## Search over biaxial strain in the (100) plane for a target volume per atom of ZrHfO4 (P2_1)

I searched for the biaxial strain in the (100) plane that gave ZrHfO4 (P2_1) a volume per atom of 11.686 Å³ within 0.020 Å³, calculating each setting with PET-OMAD-S in UPET. Only the settings -1.6, -0.8, 0, +0.8 and +1.6 % were available for runs, so I could not check anything in between.

Starting at -1.6 %, I got 11.212 Å³. The result so far was too low, and stretching a crystal usually gives it more volume. That pointed to 0 % as the next setting, which gave 11.462 Å³. A linear estimate from the previous two points gave about +1.43 %. I ran the nearest available setting, +1.6 %, which gave 11.695 Å³. The result was within the tolerance, which ended the search after three runs.